### A target maximum zone-centre phonon frequency without LO shift among crystals of space group P-6

The aim is a maximum zone-centre phonon frequency without LO shift of 616.74 cm⁻¹, within 10.00 cm⁻¹, among 14 crystals of space group P-6. Each candidate gets its own SevenNet-l3i5 calculation in SevenNet. Known bulk moduli of the candidates, taken from earlier calculations:

\begin{tabular}{lr}
\hline
candidate & bulk modulus (GPa) \\
\hline
Na3Sc3Ga2N6 & 80 \\
TiNbN2 & 226 \\
ZrMoN2 & 261 \\
ZrCrN2 & 230 \\
Na3Ga2Tl3N6 & 57 \\
HfTiO2 & 218 \\
ZnPd6BBi & 139 \\
Na3Ga2In3N6 & 64 \\
Ta2NbN3 & 266 \\
ZrWN2 & 266 \\
Mn3Ni3AsP2 & 163 \\
Zr3Co3Si2Ge & 165 \\
Mn3Ni3BiP2 & 105 \\
Mn3Ni3SbP2 & 150 \\
\hline
\end{tabular}

Earlier results for crystals of space group P-6 show that those with a higher bulk modulus mostly have a higher maximum zone-centre phonon frequency without LO shift. This guides the choice among the candidates.

1. First candidate: ZrCrN2, with a maximum zone-centre phonon frequency without LO shift of 700.69 cm⁻¹.
2. With the value too high, Zr3Co3Si2Ge comes next for its lower bulk modulus of 165 GPa, and it gives 364.65 cm⁻¹.
3. A linear estimate from the last two results places the target near a bulk modulus of 214 GPa. The closest remaining candidate is HfTiO2 (218 GPa), which gives 589.96 cm⁻¹.
4. The two most recent results, joined by a straight line, point to a bulk modulus of roughly 224 GPa. TiNbN2, with 226 GPa, is the nearest remaining candidate, and its calculation gave 623.41 cm⁻¹.

That meets the target: TiNbN2 comes out at 623.41 cm⁻¹. Total: four runs.